This entry records a search among 15 crystals with the rock-salt structure for one with a density of 7.7 g/cm³, within 0.4 g/cm³. Candidates are calculated one after another with r2SCAN, using the unnamed code. The mean atomic mass of each candidate is already known and is listed below.

| candidate | mean atomic mass (u) |
|---|---|
| CrGe | 62.31 |
| CuP | 47.26 |
| BN | 12.41 |
| MnO | 35.47 |
| TiB | 29.34 |
| NbCu | 78.23 |
| FeP | 43.41 |
| NbN | 53.46 |
| CaS | 36.07 |
| ZrC | 51.62 |
| FeO | 35.92 |
| HfN | 96.25 |
| VN | 32.47 |
| TiN | 30.94 |
| TaN | 97.48 |

Earlier results for crystals with the rock-salt structure show that those with a higher mean atomic mass mostly have a higher density, which guides the choice of candidate.

The search starts with TiN, which gives 5.4 g/cm³.

Too low, so CuP is chosen next for its higher mean atomic mass of 47.26 u. Its result is 5.6 g/cm³.

This is too low, so a crystal with a higher mean atomic mass is tried next: CrGe, whose mean atomic mass is 62.31 u. It gives 6.4 g/cm³.

A straight line through the last two results puts the target at a mean atomic mass of about 86.77 u. Of the candidates left, NbCu comes nearest (78.23 u), and it gives 7.9 g/cm³.

With this result the crystal sought has been found, and the search ends.